# Tuning the minimum direct gap of NaLiBrCl (R3m) by strain along [0001] under uniaxial stress

At what strain along [0001] under uniaxial stress would the minimum direct gap of NaLiBrCl (R3m) reach 4.54 eV, within 0.01 eV? Calculations with PBE in ABINIT 10.8.3 were used to find out. Only a fixed set of settings was available for the simulations: -2.25, -1.5, -0.75 and 0 %.

Starting at -0.75 %, the calculation returned 4.50 eV. The value was below the target, but one run gave no direction, so the next was made at 0 %, giving 4.46 eV. The last two runs, joined by a straight line, pointed to roughly -1.50 %. At -1.5 %, the closest setting on offer, the result was 4.54 eV. This result fell within the tolerance, so no further runs were needed. In all, the search took three runs.